Using SIESTA 5.4.2 with revPBE, runs for ScAlO3 (R32) at different values of pressure are made until the minimum direct gap comes within 0.005 eV of 4.412 eV. Runs can be done at 0, 2, 4 and 8 GPa only.

At 0 GPa, the first calculation returns 4.398 eV. Since the opening run already used the extreme setting and fell short, the search can only move one way from here. Running 2 GPa next: 4.425 eV. Outcome: nothing within tolerance. Results for the neighbouring settings 0 GPa and 2 GPa lie on either side of 4.412 eV. 2 GPa comes closest with 4.425 eV, and a straight line between the two reaches the target at about 1.0 GPa.